## Tuning the band gap of Mg4ZnO5 (I4/m) by biaxial strain in the (001) plane

At what biaxial strain in the (001) plane does Mg4ZnO5 (I4/m) have a band gap of 3.522 eV, within 0.030 eV? Calculations with PBEsol in SIESTA answer this. Runs exist for -2, -1, 0, +1 and +2 % only.

Starting at 0 % yields 3.265 eV.

This is too low. A single run does not show which way to go, so a second run is made at −1 %. It gives 3.398 eV.

A straight line through the last two runs reaches the target at about −1.9 %. The nearest available setting is −2 %, which gives 3.527 eV.

With that, the result lies within the tolerance, and the search stops after three runs.